Picking one of the crystals of space group R3m by its band gap

Which of 11 crystals of space group R3m has a band gap of 1.735 eV, within 0.070 eV? We calculate the band gap with LDA in CP2K, one candidate at a time. All calculations start from crystal structures relaxed with PBE.

The mean atomic mass of the candidates is already available and is listed here.

```
candidate  mean atomic mass (u)
Al3InAs4                     62
ZnS                          49
MgZnIN                       58
ZnCdSe2                      84
ZnCuIN                       67
Al4GaAs5                     55
MgGaInO4                     39
Si2GeSn                      62
Al3InP4                      40
ZnNiIN                       66
Al3InSb4                     85
```

Earlier results for crystals of space group R3m show that those with a higher mean atomic mass mostly have a smaller band gap. We use this to guide the choice among the candidates.

The first candidate is Si2GeSn, and its band gap comes out at 0.000 eV. Too low. The next candidate should have a lower mean atomic mass, so we pick MgGaInO4, with 39 u, and get 1.734 eV. With that, this crystal meets the target of 1.735 eV, and no further candidates need checking.